Our aim is a lattice parameter c of 7.436 Å for SrInCdSb2 (P3m1), within 0.010 Å. The setting to vary is the share of Sb replaced by Sn, and each run is an r2SCAN calculation in VASP. Runs can be done at 0, 8.33, 16.67 and 25 %, but not at any setting in between or beyond.

We start at 16.67 % and get 7.605 Å.

Since the result is too high and the direction is not yet known, we make a second run at 0 %. The result is 7.439 Å. This lies within the tolerance, and we stop here after two runs.